The search concerned NiPtSiGe (Pm): at which biaxial strain in the (001) plane would its mean nearest-neighbour distance be 2.393 Å, within 0.001 Å? It was carried out with PBE in GPAW 26.7.0. Only the settings -1.5, 0, +1.5 and +3 % were open to calculation.

The value obtained in the first run, at 0 %, was 2.385 Å.

The value obtained so far was too low. Since stretching a crystal usually moves its atoms apart, the next run used +3 %, which gave 2.393 Å.

The result was therefore close enough to the target of 2.393 Å, and no further runs were made.